Goal: a volume per atom of 16.00 Å³ (tolerance 0.04 Å³) for GaBP2 (P3m1), by adjusting the biaxial strain in the (0001) plane. Method: PBEsol in Quantum ESPRESSO 7.5. Calculations can be carried out at -1.6, -0.8, 0, +0.8 and +1.6 % and at no other setting.

The first run, at −0.8 %, gave 15.34 Å³. So far the result is too low. It is known that stretching a crystal usually gives it more volume. On that basis I continued with +0.8 %, which gave 15.77 Å³. The linear estimate from the two latest runs is +1.66 %. Taking the nearest setting, +1.6 %, I obtained 15.98 Å³. The result lies within the tolerance of the target, so no further runs are needed.